Target band gap in crystals that contain gallium

Candidates: 13 crystals that contain gallium. Target band gap 2.5 eV ± 0.1 eV. One calculation per candidate, PBE, GPAW. Crystal structures were relaxed with PBEsol before these calculations.

Mean atomic mass is available for every candidate:

| candidate | mean atomic mass (u) |
|---|---|
| Ga2In4SbAs5 (C2) | 91.3 |
| AlGa2As2P (P3m1) | 57.9 |
| Ga4AsP3 (Amm2) | 55.8 |
| ScAl2GaN4 (P-42m) | 28.1 |
| Zr6AlGaCo (P-6) | 78.1 |
| Ga2Se3 (P6_122) | 75.3 |
| Sc2Zn2AlGaO8 (Pm) | 31.8 |
| Ga3BSbP3 (P3m1) | 54.3 |
| Al2Ga2Sb3As (Pm) | 79.2 |
| LuAlGa2O6 (R3) | 43.7 |
| Zn2Al2GaInO8 (C2/m) | 35.5 |
| Ga2InAs3 (R3) | 79.8 |
| ScVGaAs (Pmn2_1) | 60.1 |

For crystals that contain gallium, earlier results give a trend: where the mean atomic mass is higher, the band gap is mostly smaller. The choice of candidates follows this.

Run 1, Ga3BSbP3: band gap 0.0 eV.

This is too low, so the next candidate has a lower mean atomic mass: ScAl2GaN4, with 28.1 u. It gives 3.0 eV.

A line through the last two points gives mean atomic mass near 32.5 u. Sc2Zn2AlGaO8, at 31.8 u, is nearest. Result 2.8 eV.

Above target. The next candidate, Zn2Al2GaInO8, has a higher mean atomic mass of 35.5 u and returns 2.6 eV.

Accepted as the crystal looked for. Total: four runs.